One candidate at a time, PBEsol calculations in ABINIT give the effective hole mass of 8 crystals that contain molybdenum, until one reaches 0.854 mₑ within 0.200 mₑ. Earlier calculations give the band gap of each candidate:

| candidate | band gap (eV) |
|---|---|
| K3Mo2IO7 (P6_3/mmc) | 2.8 |
| K3Mo2BrO7 (P6_3/mmc) | 3.1 |
| K3Mo2ClO7 (P6_3/mmc) | 3.3 |
| Tl2MoO6 (P-31m) | 1.0 |
| WMoPb2O8 (I-4) | 2.8 |
| CaMo2PbO8 (I-4) | 2.7 |
| La2MoO6 (P-31m) | 1.8 |
| Al2MoO6 (P-31m) | 1.7 |

Within crystals that contain molybdenum, earlier results link a larger band gap to a larger effective hole mass in most cases. This points the search to the next candidate.

1. We begin with La2MoO6. Its effective hole mass comes out as 1.116 mₑ.
2. Too high. The next candidate should have a smaller band gap, so we take Al2MoO6 (1.7 eV). Its result is 0.780 mₑ.

With a value this close to the target of 0.854 mₑ, this crystal is the answer, found after two runs.